### Target effective electron mass among crystals that contain gallium

The aim is to find, among 12 crystals that contain gallium, a crystal whose effective electron mass is 0.426 mₑ within 0.020 mₑ. Each candidate is calculated in turn with r2SCAN in the unnamed code. We list the band gap of the candidates in the table below. The values are taken from earlier calculations.

| candidate | structure | band gap (eV) |
|---|---|---|
| GaCuTeS | Cc | 0.9 |
| GaInF6 | R-3 | 5.5 |
| YAl2GaN4 | Pm | 2.6 |
| Y2ScGaN4 | R-3m | 1.0 |
| Ga4In2As3P3 | Cm | 1.1 |
| AlGaCu2Te2Se2 | C2 | 0.9 |
| LaYGa2O6 | R32 | 4.6 |
| YGa2N3 | Immm | 1.4 |
| LuGa3O6 | R3 | 3.6 |
| AlGa2AsN2 | C222_1 | 1.3 |
| MgGa2Se4 | I-4 | 2.5 |
| GaIn4P5 | R3m | 0.9 |

For crystals that contain gallium, earlier results link the band gap to the effective electron mass. Those with a larger band gap mostly have a larger effective electron mass. The search makes use of this trend. Candidate 1 is GaCuTeS. Its effective electron mass is 0.121 mₑ. The value lies below the target. The next choice is LuGa3O6, with a larger band gap of 3.6 eV. It gives 0.292 mₑ. Too low a result calls for a larger band gap. The candidate LaYGa2O6, at 4.6 eV, gives 0.512 mₑ. By the search rule and the results so far, the wanted crystal should have a band gap from 3.6 eV to 4.6 eV. Among the untried candidates, none has a band gap in this range. The search therefore ends here. The closest result is 0.512 mₑ, obtained for LaYGa2O6.